## Finding the biaxial strain in the (001) plane at which Ba3Ti2SnO9 (Cmmm) reaches a set volume per atom

Question: which biaxial strain in the (001) plane gives Ba3Ti2SnO9 (Cmmm) a volume per atom of 13.04 Å³, within 0.03 Å³? It is answered by runs with rigid-ion Morse in LAMMPS 22 Jul 2025. Runs can be done only at -3, -2, -1 and 0 %.

A first calculation at 0 % yields 13.22 Å³. So far the result is too high, and stretching a crystal usually gives it more volume. This points to −1 % as the next setting. It gives 13.09 Å³. The value moved toward the target without reaching it. Going further, to −2 %, gives 12.96 Å³. Final answer: none of the settings works. The results for −2 % and −1 %, two neighbouring settings, bracket the target of 13.04 Å³, but both lie outside the tolerance. The best is −1 %, with 13.09 Å³. Linear interpolation reaches the target at roughly −1.4 %.